We asked at which share of Pb replaced by Sn the density of CsPbI3 (Pnma) reaches 4.576 g/cm³, to within 0.020 g/cm³, and answered this with PET-OMat-S calculations in UPET 0.3.1. Only the settings 0, 25, 50, 75 and 100 % are accessible in these calculations.

A first run at 50 % gives 4.691 g/cm³. This lies above the target. To learn in which direction the value changes, a second run was made at 100 %, giving 4.439 g/cm³. The linear estimate based on the last two runs is about 73 %. At 75 %, the nearest setting available, the result is 4.566 g/cm³. The result falls within the tolerance, which completes the search after three runs.